Of 10 crystals with the wurtzite structure, the one whose band gap equals 0.6 eV to within 0.1 eV is to be identified. Calculations are done singly, with optB88-vdW using SIESTA 5.4.2.

The candidates and their known values of the mean atomic mass are listed below.

```
candidate  mean atomic mass (u)
NbN                        53.5
BAs                        42.9
ZnS                        48.7
BN                         12.4
TaN                        97.5
HgSe                      139.8
GeTe                      100.1
MgO                        20.2
VN                         32.5
SnC                        65.4
```

For crystals with the wurtzite structure, previous results indicate that the band gap is mostly smaller when the mean atomic mass is higher. This is used to order the candidates. For BAs, the first candidate, the calculation gave 1.5 eV. The result exceeds the target. The next candidate is therefore SnC, whose mean atomic mass is higher at 65.4 u. Its result was 0.6 eV. The result matches the target of 0.6 eV, so this is the crystal that was looked for. The search took two runs.